**A search among crystals of space group C222 for a given band gap**

We look for a crystal among 11 crystals of space group C222 whose band gap is 2.4 eV, to within 0.2 eV. Each candidate is calculated in turn with r2SCAN+D3(BJ)-ATM, using the unnamed plane-wave code.

Earlier calculations provide the formation energy for every candidate, as summarised below.

```
candidate      formation energy (eV/atom)
ZrTi2NbSi6Ge2                     -0.5103
Zr3HfO8                           -3.7321
W2MoGe6                            0.0901
TiNbSi3Ge                         -0.5114
W2MoSi6                           -0.3578
ZrTiSi3Ge                         -0.5035
HfTi3O8                           -3.4382
Si2CO6                            -2.2513
HfSn3O8                           -2.3004
Sn2CO6                            -1.1637
Ge2CO6                            -1.3611
```

Among crystals of space group C222, a higher formation energy has mostly gone together with a smaller band gap in earlier results. The search uses this as a guide.

For W2MoSi6, the first crystal calculated, the result is 0.0 eV. That is below the target, so we choose Ge2CO6, whose formation energy of -1.3611 eV/atom is lower. It gives 4.3 eV. From a linear estimate through the last two results, the target lies near a formation energy of -0.9178 eV/atom. The closest remaining candidate is Sn2CO6, at -1.1637 eV/atom, which gives 2.4 eV. This crystal is the one sought, and the search ends with three runs in total.